Out of 12 crystals that contain titanium, we look for a crystal whose volume per atom comes to 10.8 Å³, allowing 0.2 Å³. Its volume per atom is computed candidate by candidate with LDA+U in SIESTA 5.4.2. We already have the mean atomic mass for all candidates, and it is listed below.

| candidate | mean atomic mass (u) |
|---|---|
| TiSi2SnO8 (Pmmm) | 29.2 |
| TiSiO4 (Pmmm) | 23.3 |
| Ca2TiSnO6 (Amm2) | 34.3 |
| TiO2 (P4_2/mnm) | 26.6 |
| BaSr2Ti3O9 (P4/mmm) | 40.0 |
| TiSiO4 (P2) | 23.3 |
| LiTiSnSbO6 (R3) | 39.1 |
| Ba2ZrTiO6 (P4/mmm) | 51.0 |
| Sr2ZrTiO6 (I4/m) | 41.0 |
| ZrTi3O8 (Immm) | 30.2 |
| BaSrTi2O6 (P4/mmm) | 41.7 |
| ZrHfTi6O16 (Pmmm) | 33.9 |

Since earlier results for crystals that contain titanium show that a higher mean atomic mass mostly goes with a larger volume per atom, the mean atomic mass of each candidate serves as a guide in choosing which one to try. For the first candidate, TiSiO4 (Pmmm), the volume per atom is found to be 9.1 Å³. That result is too low, so a crystal with a higher mean atomic mass comes next: ZrTi3O8, whose mean atomic mass is 30.2 u. It gives 10.9 Å³. This is within the tolerance around the target of 10.8 Å³, so the crystal sought has been found.